The question is at which pressure the lattice parameter c of MgCd3Sn2O6 (P4mm) reaches 10.65 Å, within 0.06 Å. Calculations with rVV10 in the unnamed plane-wave code answer it. No runs can be made at settings other than 0, 1.5, 3 and 6 GPa.

At 0 GPa, the first run gives 11.81 Å. The current value is too high. It is known that pressure usually shortens the lattice parameters. The next setting is chosen on that basis. The run uses 1.5 GPa. It gives 11.37 Å. Drawing a straight line through the last two runs puts the target at about 4.0 GPa. The run is made at 3 GPa, as close as possible. It gives 11.07 Å. A straight line through the last two runs reaches the target at about 5.1 GPa. The nearest available setting is 6 GPa. It gives 10.66 Å. The condition is fulfilled. No further runs are needed.

Every run described above appears in the next table. The order matches the order of the calculations.

```
pressure (GPa)  c (Å)
0               11.81
1.5             11.37
3               11.07
6               10.66
```